Which of 12 crystals of four elements has a volume per atom of 35.610 Å³, within 0.800 Å³? We calculate the volume per atom candidate by candidate with MACE-MPA-0 in MACE. The mean atomic mass is already known for every candidate. The table lists it:

| candidate | mean atomic mass (u) |
|---|---|
| CaNiBN (P4/nmm) | 31 |
| AlIn2Sb2As (P3m1) | 96 |
| TaNb3C2N2 (Pm) | 64 |
| Al2GaIn2P5 (Cm) | 51 |
| Ta2WMoSi8 (Cmm2) | 72 |
| SrHgPI (Pmm2) | 112 |
| LaAl2Ga5O12 (R3) | 37 |
| TaNb2CN2 (P3m1) | 68 |
| Zr2Hf4C3N3 (Cm) | 81 |
| ScGaIn6O12 (R3) | 50 |
| BaCa2Ru3O9 (P4/mmm) | 44 |
| ZnAl2SnO6 (P-6m2) | 33 |

Earlier results indicate that, among crystals of four elements, the volume per atom is mostly larger when the mean atomic mass is higher. We let this guide the search.

We start with Ta2WMoSi8. The calculation gives 13.964 Å³. Since the result is too low, we go to a higher mean atomic mass: SrHgPI, at 112 u, gives 36.128 Å³. The result lies within the tolerance. We take this crystal as the answer and end the search.